The question is which pressure brings the mean nearest-neighbour distance of SnAsF (half-Heusler) to 2.695 Å, within 0.003 Å. Each run uses PBE in GPAW 26.7.0. The search is limited to runs at 0, 1.5, 3 and 6 GPa.

The search starts at 6 GPa and gets 2.631 Å. The value so far is too low. Since pressure usually brings the atoms closer together, the next run uses 1.5 GPa, which gives 2.676 Å. A linear estimate from the last two runs puts the target near −0.4 GPa. The closest setting, 0 GPa, yields 2.694 Å. That is close enough to 2.695 Å, within tolerance, so no further run is made.